Screening crystals of space group R3m for a crystal with a given effective electron mass

The task is to find, among 12 crystals of space group R3m, one whose effective electron mass is 0.23 mₑ, within 0.01 mₑ. Candidates are calculated one after another with r2SCAN in VASP 6.6.1. The candidates and their band gap, as found in earlier calculations, are these:

<table>
<tr><th>candidate</th><th>band gap (eV)</th></tr>
<tr><td>Mg3Cd2Se2S3</td><td>2.38</td></tr>
<tr><td>B5SbAs4</td><td>0.82</td></tr>
<tr><td>AlGaIn3P5</td><td>1.20</td></tr>
<tr><td>Si6SnC7</td><td>0.98</td></tr>
<tr><td>GaBSbAs</td><td>0.88</td></tr>
<tr><td>Mg4Zn3O7</td><td>3.04</td></tr>
<tr><td>AlGaIn3N5</td><td>0.59</td></tr>
<tr><td>MgHg2PbTe4</td><td>0.47</td></tr>
<tr><td>Al5SbAs2P2</td><td>0.59</td></tr>
<tr><td>AlGaIn3As5</td><td>0.32</td></tr>
<tr><td>Ge4PbTe2Se3</td><td>0.61</td></tr>
<tr><td>Al3GaInP5</td><td>1.45</td></tr>
</table>

Earlier results for crystals of space group R3m show that those with a larger band gap mostly have a larger effective electron mass. We use this to guide the choice.

1. First up is AlGaIn3As5, which gives 0.04 mₑ.
2. Because the result is too low, Al3GaInP5 is calculated next. Its band gap of 1.45 eV is larger, and it yields 0.36 mₑ.
3. Following a straight line through the last two points, we look for a band gap near 0.99 eV. That leads to Si6SnC7 (0.98 eV), with a result of 0.39 mₑ.
4. The result for Si6SnC7 moved away from the target, against the rule of thumb, so the band gap is not all that counts. The search goes on. Since the value is too high, the next candidate should have a smaller band gap. I take MgHg2PbTe4 (0.47 eV), which yields 0.11 mₑ.
5. The linear estimate from the last two results points to a band gap near 0.69 eV. The nearest remaining crystal is Ge4PbTe2Se3 (0.61 eV), which gives 0.23 mₑ.

Ge4PbTe2Se3 meets the target with 0.23 mₑ, after five runs.